### Searching crystals that contain hafnium for a crystal with a chosen maximum zone-centre phonon frequency without LO shift

The task is to pick out, among 11 crystals that contain hafnium, one with a maximum zone-centre phonon frequency without LO shift of 416.6 cm⁻¹, within 10.0 cm⁻¹. Each candidate is calculated in turn with PET-OMAD-S in UPET 0.3.1.

The table below gathers the mean nearest-neighbour distance of each candidate, taken from earlier calculations.

```
candidate             mean nearest-neighbour distance (Å)
HfSiS (P4/nmm)                                     2.5761
HfNbSi2 (Pmc2_1)                                   2.5345
HfMoN (Pmn2_1)                                     2.1211
Zr5HfTi4Si6 (Amm2)                                 2.6797
Hf2Nb2MoN5 (I4mm)                                  2.1668
HfV2Si6 (C222)                                     2.5009
HfAgSn (P-62m)                                     2.7939
Hf3Nb2Al3 (P6_3/mcm)                               2.7638
ZrHfNb2N4 (P-6m2)                                  2.2098
Hf3Si5Ge4C4 (Pm)                                   2.1049
Hf2SiGe (Pmmm)                                     2.7091
```

Among crystals that contain hafnium, the mean nearest-neighbour distance and the maximum zone-centre phonon frequency without LO shift tend to move in opposite directions in earlier results, so a larger mean nearest-neighbour distance points to a lower maximum zone-centre phonon frequency without LO shift. This helps decide where to look. First in line is Hf3Nb2Al3, with a calculated maximum zone-centre phonon frequency without LO shift of 337.9 cm⁻¹. Being too low, the result points towards a smaller mean nearest-neighbour distance, so Zr5HfTi4Si6 is tried next. Its mean nearest-neighbour distance is 2.6797 Å, and it yields 364.0 cm⁻¹. Following a straight line through the last two points leads to a mean nearest-neighbour distance of about 2.5102 Å. The best match left is HfV2Si6, with 2.5009 Å, and the calculation returns 417.8 cm⁻¹. That falls inside the tolerance, so this is the crystal the search set out to find.